Locating a crystal with a set band gap among crystals of space group P3_121

Sought: one of 9 crystals of space group P3_121 with a band gap of 5.688 eV, within 0.200 eV. Candidates are calculated one at a time with PBEsol in GPAW 26.7.0. All calculations used structures relaxed earlier with PBE.

For all candidates the mean atomic mass is known and listed below.

```
candidate  mean atomic mass (u)
HgS                      116.33
FePO4                     25.14
BeCl2                     26.64
BeBr2                     56.27
GeO2                      34.88
AlPO4                     20.33
ZnS                       48.72
BeF2                      15.67
GaPO4                     27.45
```

Within crystals of space group P3_121, earlier results show mean atomic mass and band gap mostly moving in opposite directions, a higher mean atomic mass with a smaller band gap. This guides the search.

Starting with GeO2 gives a band gap of 3.156 eV.

The result lies below the target, so BeF2 is tried next, as its mean atomic mass is lower (15.67 u). It gives 8.091 eV.

Drawing a straight line through the two most recent results points to a mean atomic mass of roughly 25.02 u. Among the candidates left, FePO4 lies closest, at 25.14 u, and its calculation returned 1.176 eV.

Following a linear estimate, the target should lie at a mean atomic mass of about 18.96 u. No remaining crystal is closer to this than AlPO4, at 20.33 u. Its result is 5.556 eV.

Result for AlPO4: 5.556 eV. This meets the target of 5.688 eV.